# Finding the right biaxial strain in the (0001) plane for a chosen minimum optical phonon frequency in MgZnO2 (P3m1)

The question here is which biaxial strain in the (0001) plane brings the minimum optical phonon frequency of MgZnO2 (P3m1) to 128 cm⁻¹, within 1 cm⁻¹. We answer it with PBEsol calculations in VASP. Runs are possible at -2.25, -1.5, -0.75 and 0 %, and at no other settings.

We start at -1.5 % and get 125 cm⁻¹. The value is below the target, and it is not yet clear which way the setting should change. At 0 % the result is 131 cm⁻¹. The linear estimate from the last two runs is about -0.75 %. The nearest setting to that is -0.75 %, and the run there gives 128 cm⁻¹. This is close enough to the target of 128 cm⁻¹, and the search stops.